TiSi2 (Cmcm): the share of Si replaced by Ge needed for a wanted lattice parameter b

At which share of Si replaced by Ge does the lattice parameter b of TiSi2 (Cmcm) reach 13.61 Å, within 0.01 Å? I answer this with PBE calculations in VASP. The settings I can compute are limited to 0, 5, 12.5 and 25 %.

My first run is at 25 %. It gives 13.76 Å. My first run used the setting at one end of the range, and its result came out too high. That leaves only settings on one side, so I ran 5 % next, which gives 13.61 Å. The value is close enough to 13.61 Å, so I end the search after two runs.